This search looks for the biaxial strain in the (001) plane at which KHf2BiO6 (Amm2) reaches a volume per atom of 14.20 Å³, within 0.02 Å³. I ran the calculations with PET-OMAD-S in UPET 0.3.1. Only the settings 0, +0.8, +1.6 and +2.4 % are open to me for calculations.

At 0 %, the first result was 13.95 Å³.

The last value was too low. Because stretching a crystal usually gives it more volume, I chose +0.8 % for the next run, and it gave 14.08 Å³.

The linear estimate from the two latest runs is +1.54 %. Taking the nearest setting, +1.6 %, I obtained 14.20 Å³.

The result lies within the tolerance of the target, so no further runs are needed.